Goal: find the thickness of a film with (11-20) faces at which the electron affinity of MgZn2CdS4 (P3m1) is 3.551 eV, give or take 0.020 eV. The calculations are done with PBEsol in VASP. Runs can only be done at the following settings: 3.9, 5.9, 7.8 and 9.8 Å.

The first result, at 3.9 Å, is 3.398 eV.

With the first run at one end of the range and its value too low, the remaining choices all lie on one side. Running 5.9 Å gives 3.565 eV.

This falls inside the tolerance, so the search is finished.